## Setting the pressure for a target volume per atom in GaN (wurtzite)

For GaN (wurtzite), the goal is a volume per atom of 10.7 Å³, with a tolerance of 0.1 Å³. The setting to vary is the pressure, and each run is a PBEsol calculation in VASP. The available runs cover 0, 4, 8 and 12 GPa and nothing in between.

The first run, at 4 GPa, gives 11.1 Å³. It is known that pressure lowers the volume per atom. With the current value too high, the search moves to 12 GPa and obtains 10.7 Å³. This result falls inside the tolerance, and the search stops here.